**Finding the biaxial strain in the (0001) plane that gives Sc2GaInO6 (P-3m1) a set in-plane stress**

Question: at which biaxial strain in the (0001) plane does the in-plane stress of Sc2GaInO6 (P-3m1) reach −6.69 GPa, within 0.70 GPa? Answered with PBEsol calculations in Quantum ESPRESSO 7.5. Runs are limited to -1.6, -0.8, +0.8 and +1.6 %.

Run 1 at +0.8 % yields 3.17 GPa.

So far the result is too high. Because more stretching needs more tensile stress, the search moves to −0.8 %. The result there is −3.33 GPa.

On a straight line through the last two runs, the target falls at about −1.63 %. The run at −1.6 %, closest to that, gives −7.02 GPa.

This meets the target within the tolerance, and no further runs are needed.